**Dependence of the strain normal to the plane of Bi3SbTe6 (R3m) on the biaxial strain in the (0001) plane**

The aim is to find the biaxial strain in the (0001) plane at which the strain normal to the plane of Bi3SbTe6 (R3m) reaches 2.4 %, within 0.2 %. Calculations with MACE-MPA-0+D3(BJ) in MACE are used to answer this. Calculations are available only at the settings -2, -1, +1 and +2 %.

Starting at −1 %, the calculation produces 1.2 %. It is established that a crystal that is stretched in a plane usually gets thinner across it. Since the value so far is too low, the search moved to −2 %, where the calculation gave 2.3 %. This meets the target of 2.4 % within the tolerance, and the search concludes after two runs.